Adjusting biaxial strain in the (0001) plane to reach a target density in AlGa2N3 (R3)

At which biaxial strain in the (0001) plane does the density of AlGa2N3 (R3) reach 4.98 g/cm³, within 0.01 g/cm³? We answer this with calculations using PBE in the unnamed code. The available settings are -1.2, 0, +1.2 and +2.4 %. Values between them cannot be run.

We start at 0 %. The result is 5.07 g/cm³. At this point the result is too high. It is known that stretching a crystal usually lowers its density. Applying this, the next setting is +1.2 %, and the run gives 4.98 g/cm³. This is within the tolerance, so the search ends.